Strain along [0001] under uniaxial stress as a handle on the mean nearest-neighbour distance of ScAlGa2O6 (R3)

Let's find, for ScAlGa2O6 (R3), the strain along [0001] under uniaxial stress at which the mean nearest-neighbour distance is 1.9199 Å, allowing 0.0004 Å either way. The calculations are done with PET-OMAD-S in UPET 0.3.1. Before guessing, remember that the setting can only be -2.4, -1.2, 0, +1.2 and +2.4 %, because those are the runs we are able to do.

First we try +2.4 %, which gives 1.9282 Å. With the value too high, and given that stretching a crystal usually moves its atoms apart, the next setting to try is 0 %. It gives 1.9237 Å.

If the change were linear, the target would be at about −2.0 %. Nearest to that is −2.4 %, and the run there gives 1.9201 Å. That is within the tolerance, so we stop.